**Which thickness of a hydrogen-capped film with (110) faces gives SnC (zinc blende) the wanted ionisation energy**

The question here is which thickness of a hydrogen-capped film with (110) faces brings the ionisation energy of SnC (zinc blende) to 4.843 eV, within 0.020 eV. I ran LDA in VASP to find it. I used structures relaxed with PBEsol as input for these calculations. The available runs cover 3.6, 5.3, 7.1 and 8.9 Å and nothing in between.

The run at 7.1 Å comes out at 4.736 eV. The value is too low. With a single run I cannot tell the direction, so I make a second run at 8.9 Å, which gives 4.669 eV. The value moved the wrong way, so the next run is at 5.3 Å, on the opposite side: 4.854 eV. This result meets the target within the tolerance, and three runs were enough.